## Search over pressure for a target lattice parameter c in NaLiSO (P3m1)

At which pressure does the lattice parameter c of NaLiSO (P3m1) come to 8.9363 Å, within 0.0500 Å? We answer this with PBE runs in VASP. We can run the calculations only at 0, 5, 10 and 20 GPa.

We start at 0 GPa and get 9.6275 Å.

The current value is too high. Because pressure usually shortens the lattice parameters, the search continues with 5 GPa and gets 9.1970 Å.

The linear estimate from the last two runs points to 8.0 GPa. We run at 10 GPa, the closest setting we have, and get 8.9453 Å.

The result falls within the tolerance, and the search ends.

The following table collects the runs above in chronological order.

| pressure (GPa) | c (Å) |
|---|---|
| 0 | 9.6275 |
| 5 | 9.1970 |
| 10 | 8.9453 |